### Target elastic constant C12 among crystals of three elements

This record asks which of 9 crystals of three elements has an elastic constant C12 of 184.5 GPa, to within 2.0 GPa. The elastic constant C12 is calculated for one candidate at a time with rigid-ion Morse in LAMMPS. Earlier calculations give the following values of volume per atom for the candidates:

<table>
<tr><th>candidate</th><th>volume per atom (Å³)</th></tr>
<tr><td>GeSnO4 (F-43m)</td><td>24.7</td></tr>
<tr><td>CaZn5O6 (P31m)</td><td>12.5</td></tr>
<tr><td>Sr6GeO8 (Fm-3m)</td><td>17.0</td></tr>
<tr><td>Mg3SiO5 (P4/nmm)</td><td>10.7</td></tr>
<tr><td>ZrNiO3 (R-3)</td><td>11.8</td></tr>
<tr><td>Ca3Zn2O5 (R-3m)</td><td>11.7</td></tr>
<tr><td>ZrTiO4 (I-4m2)</td><td>12.9</td></tr>
<tr><td>Mg3Al2O6 (R3m)</td><td>10.5</td></tr>
<tr><td>Ca2ZnO3 (P-3m1)</td><td>12.1</td></tr>
</table>

For crystals of three elements, earlier results link a larger volume per atom to a lower elastic constant C12 in most cases, so candidates were chosen with this in mind. Starting with GeSnO4, the calculated elastic constant C12 is 86.1 GPa. To bring the value up, a candidate with a smaller volume per atom is needed. CaZn5O6, whose volume per atom is 12.5 Å³, gives 125.2 GPa. As the result falls short of the target, the next candidate has a smaller volume per atom. Mg3Al2O6 (10.5 Å³) yields 184.4 GPa. This crystal is therefore the one sought, and the search ends here.